The task in this exercise is to find the share of Ge replaced by Si that brings the lattice parameter a of Ge (diamond) to 5.6710 Å, to within 0.0080 Å, using GFN1-xTB as implemented in tblite 0.8.0. Calculations are available only at the following settings: 0, 12.5, 62.5 and 75 %.

At 75 %, the first result is 5.6513 Å. Here the first result is too low, and it came from an extreme setting. That leaves settings on one side only. Taking 62.5 % next, we obtain 5.6745 Å.

Since this result is within the tolerance of the target, no further run is needed. By interpolation, the setting for exactly 5.6710 Å is about 64.4 %.